At what biaxial strain in the (10-10) plane does LuOs3B2 (P6/mmm) attain a mean nearest-neighbour distance of 2.3506 Å, to within 0.0020 Å? Calculations with r2SCAN in VASP are used to answer this. Calculations are available only at the following settings: -1.6, -0.8, 0, +0.8 and +1.6 %.

The search begins at 0 %, where the result is 2.3277 Å. The result up to this point is too low. Given that stretching a crystal usually moves its atoms apart, the setting +0.8 % is examined next. It gives 2.3387 Å. A straight line through the last two results reaches the target at about +1.67 %. The nearest available setting, +1.6 %, gives 2.3499 Å. This value satisfies the tolerance, and the search therefore ends.